### Search among crystals that contain potassium for a crystal with a given effective hole mass

The question is which of 12 crystals that contain potassium has an effective hole mass of 3.1 mₑ, within 0.1 mₑ. I calculate the effective hole mass for one candidate at a time with LDA in CP2K 2026.2. From earlier calculations I already have the minimum direct gap for every candidate:

| candidate | structure | minimum direct gap (eV) |
|---|---|---|
| CsKTe | half-Heusler | 2.20 |
| KScTe2 | R-3m | 1.18 |
| RbKAl2Br8 | Cmmm | 2.28 |
| K2GaInSe4 | I-42m | 1.94 |
| CsKMgSe2 | P-4m2 | 1.72 |
| KYSn2O6 | Amm2 | 2.33 |
| RbKIBr | R3m | 3.74 |
| KMgP | P4/nmm | 1.75 |
| KYMgN2 | P-4m2 | 1.65 |
| RbKAl2Cl8 | Cmmm | 3.66 |
| KInSe2 | I4/mcm | 1.71 |
| KMgAs | P4/nmm | 1.31 |

In earlier results for crystals that contain potassium, the ones with a larger minimum direct gap have mostly shown a larger effective hole mass. This guides which candidate I try next.

I start with KScTe2. Its effective hole mass comes out as 0.2 mₑ. The value is below the target. I move to RbKAl2Cl8, whose minimum direct gap is larger (3.66 eV), and obtain 3.1 mₑ. With this crystal the target is met, and I end the search after two runs.